The question here is which of 12 crystals that contain nitrogen reaches a bulk modulus of 71.2 GPa, within 6.0 GPa. Candidates are calculated one after the other with PET-OMAD-S, using UPET 0.3.1. Previous calculations provide the volume per atom of each candidate. They are summarised in the table below.

```
candidate   structure  volume per atom (Å³)
Zr2TaNbN4          Cm                11.028
Al5InP3N3        P3m1                15.648
Nb2VCN2          P3m1                10.030
B2AsN           P-4m2                 9.505
Sc3GaN4        I4/mmm                10.774
Sr2ZnN2        I4/mmm                18.521
Mg4SiSn3N8        R3m                13.210
B3PN2           I-4m2                 7.570
TiRuCN            R3m                 9.793
Ta2Nb4N3         C2/m                13.175
YInN2          P4/mmm                13.559
Zr2Ti2C3N        R-3m                11.135
```

Among crystals that contain nitrogen, earlier results suggest that the bulk modulus mostly falls as the volume per atom rises. The search uses this to choose the next candidate.

Ta2Nb4N3 is calculated first, with a result of 242.8 GPa.

The last result is too high, so a crystal with a larger volume per atom is next: Sr2ZnN2, whose volume per atom is 18.521 Å³. It gives 70.4 GPa.

This crystal meets the target of 71.2 GPa, which ends the search.